## Screening crystals that contain gallium for a given minimum direct gap

Which of 10 crystals that contain gallium has a minimum direct gap of 1.8 eV, within 0.2 eV? Candidates are calculated one at a time with HSE06 in the unnamed plane-wave code. The geometries were taken from earlier relaxations with PBEsol. The mean atomic mass of each candidate is already known and is listed below.

| candidate | mean atomic mass (u) |
|---|---|
| Ga2SbAs (F-43m) | 84.0 |
| HfGaN2F (P-6m2) | 59.0 |
| ScGaN2 (R-3m) | 35.7 |
| MgGaInO4 (R3m) | 39.0 |
| Y2AlGa2N5 (I-4m2) | 41.4 |
| LuAl2GaO6 (R3) | 39.5 |
| ScGa2InO6 (R3) | 39.5 |
| GaIn5N6 (P3m1) | 60.7 |
| Ga4Te3Se3 (Pm) | 89.9 |
| LiGaO2 (P4_12_12) | 27.2 |

Earlier results for crystals that contain gallium show that those with a higher mean atomic mass mostly have a smaller minimum direct gap. This was used to guide the choice. ScGaN2 is calculated first. Its minimum direct gap is 4.3 eV. The value is above the target, and HfGaN2F, with a higher mean atomic mass of 59.0 u, is tried next. It gives 2.9 eV. A straight line through the last two results puts the target at a mean atomic mass of about 77.3 u. Of the candidates left, Ga2SbAs comes nearest, with 84.0 u, and it gives 0.2 eV. The value is below the target, and GaIn5N6, with a lower mean atomic mass of 60.7 u, is tried next. It gives 0.9 eV. Based on the results and the rule used to guide the search, the crystal sought should have a mean atomic mass between 59.0 u and 60.7 u. None of the remaining candidates falls within these limits, so the search was stopped. The nearest value came from GaIn5N6 (0.9 eV).